Question: at which share of Pd replaced by Ag does the lattice parameter a of HfAlPd (half-Heusler) come to 6.1588 Å, within 0.0010 Å? I answer it with PBEsol calculations in VASP. Only 0, 6.25, 12.5 and 25 % can be computed, so I stay with those.

The first run, at 12.5 %, gives 6.1482 Å. The value is too low, and one run gives no direction. Second run at 6.25 %: 6.1430 Å. A linear estimate gives about 25.2 %. I take 25 %, the nearest setting, and get 6.1586 Å. That meets the target of 6.1588 Å, and I end the search.